# Search over the biaxial strain in the (001) plane for a specified in-plane stress in SnCO4 (I-4)

This workflow searches for the biaxial strain in the (001) plane that brings the in-plane stress of SnCO4 (I-4) to 0.92 GPa (tolerance 0.09 GPa). Each run is a PBE calculation in VASP 6.6.1. No intermediate settings are available, as runs are limited to -2.4, -1.2, +1.2 and +2.4 %.

Starting at -1.2 % gives a value of -0.46 GPa.

Because more stretching needs more tensile stress and the current value is too low, the workflow selects +2.4 % as the next setting. It returns 0.96 GPa.

As this falls within the tolerance, the search is complete after two runs.